# The density of states near the Fermi level of AlMo3 (Immm) as a function of share of Mo replaced by W

The question for AlMo3 (Immm) is at which share of Mo replaced by W its density of states near the Fermi level reaches 0.57 states/eV per atom, within 0.01 states/eV per atom. We answer it with r2SCAN+rVV10 calculations in VASP. The atomic positions and cell shapes had already been relaxed with r2SCAN before the present calculations. The calculations can only be run at the following settings: 0, 33.3, 66.7 and 100 %.

The search begins at 66.7 %, where the value is 0.59 states/eV per atom. The result is too high, but from one point we cannot yet see the direction. A second run at 100 % gives 0.57 states/eV per atom. This result is close enough to the target of 0.57 states/eV per atom, and the search stops after two runs.